We sought, among 11 films with (100) faces, a crystal with an electron affinity of 3.70 eV to within 0.20 eV. Candidates were calculated one after another with HSE06@PBE using GPAW. All structures used here were relaxed beforehand with LDA.

For each candidate, the band gap is already available from earlier calculations and is given in the table below.

| candidate | crystal structure | film | band gap (eV) |
|---|---|---|---|
| MgZnF4(100) | Cmmm | 12.9 Å | 7.08 |
| RbGaF4(100) | I-4m2 | 14.8 Å | 7.13 |
| GaAlP2(100) | P-4m2 | 5.8 Å | 1.08 |
| ZnHgF4(100) | – | 10 Å, F at the surface | 3.44 |
| Ga3AsP2(100) | I-4m2 | 3.9 Å | 2.53 |
| GeO2(100) | rutile | 11.0 Å | 4.04 |
| RbGaHF3(100) | – | 7 Å, H at the surface | 7.70 |
| PbClF(100) | P4/nmm | 10.0 Å | 4.48 |
| SiO2(100) | P4_12_12 | 7.4 Å | 7.52 |
| SnO2(100) | I4_1/amd | 4.0 Å | 3.57 |
| RbGaBrF3(100) | – | 7 Å, Br at the surface | 5.49 |

Earlier results establish a tendency within films with (100) faces: those with a larger band gap mostly have a smaller electron affinity. The candidates were chosen with this in mind.

The search started with GeO2(100), whose electron affinity comes out as 5.78 eV. With the value above the target, the search moved to MgZnF4(100), a crystal with a larger band gap (7.08 eV), which gives 3.80 eV. This agrees with the target of 3.70 eV within the tolerance, so this crystal is the one sought, identified after two runs.